**Finding the strain along [001] under uniaxial stress at which PbTiO3 (I4/m) reaches a target effective hole mass**

Calculations at the PBE level in the unnamed code were used to locate the strain along [001] under uniaxial stress at which PbTiO3 (I4/m) attains an effective hole mass of 1.238 mₑ, to within 0.003 mₑ. Runs can be carried out only at -2, -1, 0, +1 and +2 %, with no intermediate settings.

The search starts at 0 % with a result of 1.231 mₑ. Being too low, this value called for a second run to establish the direction, and at +2 % we find 1.190 mₑ.

The value moved away from the target. Going in the opposite direction, to −1 %, gives 1.238 mₑ. The value is within the tolerance, which ends the search.